We look for the strain along [0001] under uniaxial stress that brings the basal-plane phonon-limited resistivity at 300 K of Lu (hcp) to 86 μΩ cm, to within 1 μΩ cm, with r2SCAN calculations run in the unnamed code. You can run the calculation at -2, -1, 0, +1 and +2 %, but at no other setting.

The run at 0 % comes first and returns 73 μΩ cm. The value is too low, and with only one run the direction is open, so a second run is made at +2 %. Result: 86 μΩ cm. The result is close enough to 86 μΩ cm, and the search ends here.